This section asks which biaxial strain in the (100) plane gives Ga4SnO8 (C2/m) a density of 5.43 g/cm³, within 0.01 g/cm³. Each run is a PBE calculation in VASP 6.6.1. Runs are only possible at the following settings: 0, +1.5, +3 and +4.5 %.

A first calculation at 0 % yields 5.56 g/cm³. So far the value is too high. Since stretching a crystal usually lowers its density, the next run moves to the side that this points to, with +3 %, and gives 5.43 g/cm³. With the result inside the tolerance around the target of 5.43 g/cm³, the search is complete.